# Finding a crystal with a chosen maximum zone-centre phonon frequency without LO shift among crystals of space group P4/mmm

The task is to find, among 12 crystals of space group P4/mmm, one whose maximum zone-centre phonon frequency without LO shift is 673 cm⁻¹ to within 20 cm⁻¹. Each candidate is calculated in turn with MACE-MPA-0 in MACE 0.3.16.

The table below lists the mean atomic mass of each candidate, which is already known.

| candidate | mean atomic mass (u) |
|---|---|
| Hf3NbO8 | 63 |
| Ti2NiMo | 63 |
| Sc2PI3 | 84 |
| TiTaNb2C4 | 58 |
| Sr3ZrTi2O9 | 40 |
| Sr2VBiO6 | 53 |
| BaZr3O6 | 51 |
| Al2PtIr | 110 |
| HfNiSi2 | 73 |
| La2TiCoS6 | 58 |
| ZrHfGe2O6 | 51 |
| Ba3HfPb2O9 | 77 |

For crystals of space group P4/mmm, earlier results give a useful rule: the mean atomic mass and the maximum zone-centre phonon frequency without LO shift mostly move in opposite directions, so a higher mean atomic mass points to a lower maximum zone-centre phonon frequency without LO shift. We let this guide the search.

Our first calculation is for La2TiCoS6, with a result of 388 cm⁻¹. The result is below the target, so the next candidate should have a lower mean atomic mass. We take Sr3ZrTi2O9, whose mean atomic mass is 40 u, and get 801 cm⁻¹. To bring the result down, we pick a crystal with a higher mean atomic mass, namely ZrHfGe2O6 at 51 u. The calculation gives 795 cm⁻¹. Too high. We therefore choose Sr2VBiO6, with a higher mean atomic mass of 53 u, and obtain 664 cm⁻¹. This result agrees with 673 cm⁻¹ within the tolerance, and the search ends with this crystal after four runs.